**Screening crystals that contain molybdenum for a target formation energy**

Among 12 crystals that contain molybdenum, one with a formation energy of 0.585 eV/atom, within 0.030 eV/atom, is sought. Calculations use r2SCAN in GPAW, one candidate per run.

Candidates and their mean atomic mass, known beforehand:

\begin{tabular}{lr}
\hline
candidate & mean atomic mass (u) \\
\hline
W2Mo3N5 (P-6m2) & 72.56 \\
W3Mo5 (P2/m) & 128.91 \\
Ag5RhMo2 (Amm2) & 104.27 \\
ZrMo3N4 (P2/m) & 54.39 \\
TiTa2MoSi4 (Pmm2) & 77.26 \\
W2Mo2Si7Ge (P4mm) & 69.07 \\
Ti2VMoSi4 (Pmmm) & 44.37 \\
Al5Mo3 (P4/mmm) & 52.84 \\
NiRuWMo (Pmm2) & 109.89 \\
BaSr3Ca2Mo2O12 (P-4m2) & 43.21 \\
WMoSi3Ge (Cm) & 72.78 \\
TaW2Mo3C6 (P3m1) & 75.71 \\
\hline
\end{tabular}

Earlier results for crystals that contain molybdenum mostly pair a higher mean atomic mass with a higher formation energy. The next candidate is chosen on that basis. First run: WMoSi3Ge, giving -0.274 eV/atom. The value is too low. Ag5RhMo2, whose mean atomic mass is higher at 104.27 u, gives 0.571 eV/atom. The target is met within the tolerance, and this crystal ends the search.